Calculations with PBE in VASP 6.6.1 are used to find a biaxial strain in the (001) plane for SnO2 (rutile). At that setting, the minimum direct gap should equal 0.638 eV within 0.010 eV. Runs are possible at -1, 0, +1 and +2 %, and at no other setting.

The first setting is +1 %. It gives 0.565 eV. The value is below the target. The direction to move is not yet known, so we try 0 %. The result is 0.637 eV. This is within the tolerance. No further run is needed.